At which pressure does the Debye temperature of PbSe (rock salt) come to 222.45 K, within 0.90 K? Runs with PBEsol in Quantum ESPRESSO 7.5 were made to find out. Only the settings 0, 2, 4, 6 and 8 GPa were available for the runs.

The first run, at 0 GPa, gave 206.97 K. With the first run already at the end of the available settings and its result too low, only one side was left to search. The run at 4 GPa followed and gave 216.23 K.

The last two runs, joined by a straight line, met the target near 6.7 GPa. The next run used 6 GPa, as near as was available, and gave 221.87 K. That met the target of 222.45 K within the tolerance, so the search stopped.